Ir (fcc): finding the share of Ir replaced by Co that gives the wanted Young's modulus

This entry records a search over share of Ir replaced by Co for Ir (fcc). The target is a Young's modulus of 282.05 GPa, within 20.00 GPa, and each run is a PBEsol calculation in VASP. The available runs cover 0, 25, 50, 75 and 100 % and nothing in between.

Starting at 75 %, I obtain 376.91 GPa.
The result lies above the target. I do not yet know which way to go, so I try 25 %, which gives 533.56 GPa.
The value moved the wrong way, so the next run is at 100 %, on the opposite side: 285.00 GPa.
That is within the tolerance, so I ended the search here after three runs.